Crystals of space group P-3m1 screened by shear modulus

This search looked among 10 crystals of space group P-3m1 for one with a shear modulus of 39 GPa, within 1 GPa. Candidates were calculated one after another using rVV10 in the unnamed plane-wave code. For each candidate, the volume per atom from earlier calculations is given here.

| candidate | volume per atom (Å³) |
|---|---|
| CdGe2I6 | 36.6 |
| TaWSe4 | 22.2 |
| NiH2O2 | 7.9 |
| CdGe2Cl6 | 25.7 |
| CdGe2Br6 | 29.8 |
| Sc2Ge2Se3S2 | 23.0 |
| ZrPt3S8 | 20.4 |
| Hf3NbS8 | 21.9 |
| Hf3MoS8 | 21.6 |
| MnGa2S4 | 21.3 |

For crystals of space group P-3m1, earlier results indicated that the shear modulus is mostly lower where the volume per atom is larger. This was used to pick candidates. ZrPt3S8 was taken as the first candidate. Its shear modulus was 24 GPa. Being too low, this pointed to a crystal with a smaller volume per atom. The choice was NiH2O2, with 7.9 Å³, and it gave 39 GPa. This crystal satisfied the target within the tolerance, and no further candidates were checked.